I looked for the strain along a shortest lattice vector under uniaxial stress at which VSnSe4 (single layer) has a work function of 5.467 eV, allowing 0.005 eV either way, and used PBEsol in GPAW for every run. The available settings are -2, -1, 0, +1 and +2 %. No runs are possible between or beyond these values.

At 0 %, the first run gave 5.413 eV.

The value is too low, and one run alone does not show the direction. A second run at +1 % gave 5.439 eV.

The last two runs put the target at about +2.1 % on a straight line. At +2 %, the nearest available setting, I got 5.465 eV.

Since this lies within the tolerance, no further runs were needed. The search took three runs in total.